The question is which of 11 crystals of space group Cm has an effective hole mass of 0.215 mₑ, within 0.020 mₑ. The effective hole mass is calculated one candidate at a time with LDA in CP2K. All calculations start from structures that r2SCAN had already relaxed.

The table below gives the minimum direct gap of each candidate, taken from earlier calculations.

| candidate | minimum direct gap (eV) |
|---|---|
| Si4Ge5Sn | 0.60 |
| Zn5HgTe6 | 0.76 |
| Al4Ga2AsP5 | 1.61 |
| Sc3Al3Ga2N8 | 1.50 |
| Zn5Se2S3 | 1.43 |
| Al4Ga3InN8 | 2.15 |
| Ga3AlN4 | 2.39 |
| YScInN3 | 1.21 |
| AlGaIn2O6 | 1.42 |
| Al4GaB3As8 | 0.53 |
| Si13Ge | 0.74 |

For crystals of space group Cm, earlier results link the minimum direct gap and the effective hole mass. Where the minimum direct gap is larger, the effective hole mass is mostly larger. This guides the selection.

First, Si4Ge5Sn is calculated. The result is 0.120 mₑ. Too low, so we move to a larger minimum direct gap. The candidate is Si13Ge, at 0.74 eV. The calculation yields 0.211 mₑ. This is the crystal that was looked for. No further candidates need to be checked.